The mean nearest-neighbour distance of Au4NF (P-43m) as a function of the pressure

The question here is at which pressure the mean nearest-neighbour distance of Au4NF (P-43m) comes to 1.9743 Å, to within 0.0020 Å. Calculations with PET-MAD-S 1.6 in UPET 0.3.1 are used to find it. Calculations can be run only at the settings 0, 2.5, 5 and 10 GPa.

Our starting point is 0 GPa. There the result is 2.0219 Å. The result is too high. Physics helps with the next choice here: pressure usually brings the atoms closer together. Following this, we move to 5 GPa, which gives 1.9956 Å. If we draw a straight line through the last two results, it meets the target near 9.0 GPa. We therefore run at 10 GPa, the closest available setting, and obtain 1.9733 Å. This is within the tolerance, so the search ends here.